Which of 16 crystals that contain titanium has a density of states near the Fermi level of 0.47 states/eV per atom, within 0.03 states/eV per atom? The density of states near the Fermi level is calculated with vdW-DF in SIESTA 5.4.2, one candidate at a time. Before these calculations, all structures had been relaxed with PBE.

The candidates and their known mean atomic masses:

| candidate | mean atomic mass (u) |
|---|---|
| TiCo (CsCl type) | 53 |
| TiWC (R3m) | 81 |
| Ti2SiC (Pmmn) | 34 |
| TiCuAs (P6_3/mmc) | 62 |
| Ti4CuPd (P4/mmm) | 60 |
| HfTi4CN4 (R3m) | 44 |
| TiTaSiC (R3m) | 67 |
| ZrTiC (R3m) | 50 |
| ZrHf2Ti2N5 (I4/mmm) | 61 |
| Ti2CN (R-3m) | 30 |
| TiCuSb (P6_3/mmc) | 78 |
| TiRuC (P-62m) | 54 |
| TiPdSi2 (Pmn2_1) | 53 |
| YScTi2O6 (P3m1) | 33 |
| TiC (rock salt) | 30 |
| HfTiC (R3m) | 79 |

The choice of the next candidate follows a trend from earlier results for crystals that contain titanium: where the mean atomic mass is higher, the density of states near the Fermi level is mostly higher as well.

Run 1: ZrHf2Ti2N5, with a density of states near the Fermi level of 0.38 states/eV per atom. Too low. A crystal with a higher mean atomic mass is chosen, TiTaSiC (67 u), and gives 0.61 states/eV per atom. Linear estimate from the last two results: a mean atomic mass of about 63 u. The closest remaining candidate is TiCuAs, at 62 u. Result: 0.49 states/eV per atom. The crystal meets the criterion, so no further candidate is needed. Total: three runs.